Minimum direct gap among crystals of three elements

Given 9 crystals of three elements, we look for one whose minimum direct gap equals 1.444 eV within 0.100 eV, calculating candidates one by one with revPBE in SIESTA. Before the calculations, each structure was relaxed using r2SCAN. For all candidates, the mean atomic mass is available beforehand:

| candidate | structure | mean atomic mass (u) |
|---|---|---|
| Zn3Se2S | Cmc2_1 | 64.36 |
| Y4Sb2Te3 | P-43m | 109.10 |
| Y4As2Te3 | P-43m | 98.70 |
| NbAlO4 | Pbcn | 30.65 |
| Zn2As2O7 | C2/m | 35.69 |
| KNbSe3 | R3m | 73.78 |
| NiSnO3 | R3c | 45.08 |
| Hf3SnO8 | P2/m | 65.18 |
| Y4P2Te3 | P-43m | 88.93 |

In earlier results for crystals of three elements, crystals with a higher mean atomic mass mostly have a smaller minimum direct gap. This rule, which applies to crystals of three elements, directs the search.

Start with Y4Sb2Te3. The result is 0.198 eV.

The result falls short of the target. We therefore choose Hf3SnO8, whose mean atomic mass is lower (65.18 u), and obtain 3.155 eV.

Drawing a straight line through the last two points gives a target mean atomic mass of about 90.59 u. The candidate closest to this is Y4P2Te3, with 88.93 u. It yields 0.355 eV.

A linear estimate based on the last two runs points to a mean atomic mass of about 79.69 u. KNbSe3, at 73.78 u, is the nearest remaining choice and gives 0.683 eV.

The search for a crystal with 1.444 eV ends without a match. The rule and the results so far place the required mean atomic mass between 65.18 u and 73.78 u. No untried candidate has mean atomic mass in this range. The closest of the computed values was that of KNbSe3, namely 0.683 eV.